### Adjusting the pressure to set the volume per atom of Mo2TeSe2S (Cm)

At which pressure does the volume per atom of Mo2TeSe2S (Cm) reach 19.72 Å³, within 0.06 Å³? We answer this with a series of PBE+D3(BJ) calculations in VASP. Runs were possible at 0, 1, 2 and 4 GPa and at no other settings, which limits the question to these points.

At 0 GPa, the initial run gives 20.13 Å³.

The value so far was too high. Because pressure lowers the volume per atom, the next run used 1 GPa, which gave 19.75 Å³.

That is close enough to the target of 19.72 Å³, and the search is complete after two runs.